### Finding a target minimum direct gap among crystals that contain silicon

I looked among 10 crystals that contain silicon for a minimum direct gap of 1.494 eV, within 0.100 eV. The minimum direct gap was calculated for one candidate after another, with MS-B86bl in VASP 6.6.1.

Earlier calculations give the mean nearest-neighbour distance of all candidates, as listed below.

| candidate | structure | mean nearest-neighbour distance (Å) |
|---|---|---|
| SiO2 | C222_1 | 1.616 |
| SiSn | P3m1 | 2.614 |
| CaSiAs2 | I-42d | 2.514 |
| Si3SnO8 | Pmmm | 1.811 |
| SiGe | P3m1 | 2.404 |
| SiPb6O8 | F-43m | 2.019 |
| SiC | P3m1 | 1.894 |
| SiSn6O8 | F-43m | 1.957 |
| Si3GeO8 | Pmmm | 1.791 |
| SiGe6O8 | F-43m | 1.834 |

For crystals that contain silicon, earlier results indicate that a larger mean nearest-neighbour distance mostly goes with a smaller value of minimum direct gap, and I chose the candidates with this in mind.

1. For the first candidate, Si3GeO8, the minimum direct gap is 4.316 eV.
2. Since the result is too high, the next candidate has a larger mean nearest-neighbour distance. I chose SiGe (2.404 Å), which gives 1.076 eV.
3. The result lies below the target, so the next candidate was SiPb6O8, with a smaller mean nearest-neighbour distance of 2.019 Å. Its result is 2.585 eV.

Outcome of the search: no crystal found. Judging from the results and the rule I followed, the mean nearest-neighbour distance of the wanted crystal should lie between 2.019 Å and 2.404 Å, yet no remaining candidate has a value there. Closest result: SiGe, 1.076 eV.